Among 12 crystals of space group P-6m2, which one has a maximum zone-centre phonon frequency without LO shift of 651.20 cm⁻¹, within 20.00 cm⁻¹? We calculate the maximum zone-centre phonon frequency without LO shift one candidate at a time with PET-OMAD-S in UPET.

Each candidate's volume per atom is already known from earlier calculations, and the table below lists them:

| candidate | volume per atom (Å³) |
|---|---|
| Ba2Hf2P3Cl3 | 23.7 |
| TaNb5As6 | 17.1 |
| ScTaS2 | 19.3 |
| Zr5MoN6 | 11.4 |
| Al2CuAg | 14.7 |
| BaSrZr2S6 | 23.9 |
| NiIr3 | 13.3 |
| NbVN2 | 9.6 |
| TaW4CN4 | 10.3 |
| Cu2TeSe | 18.1 |
| VWC2 | 11.2 |
| CsSr2AsI2 | 39.3 |

Among earlier results for crystals of space group P-6m2, those with a larger volume per atom mostly have a lower maximum zone-centre phonon frequency without LO shift, so that is what guides the choice here. Beginning with Zr5MoN6, we get a maximum zone-centre phonon frequency without LO shift of 624.26 cm⁻¹. The value is too low. The next choice is therefore TaW4CN4, which has a smaller volume per atom of 10.3 Å³, and its result is 669.48 cm⁻¹. So the search stops here, since this crystal is the one we were after, found after two runs.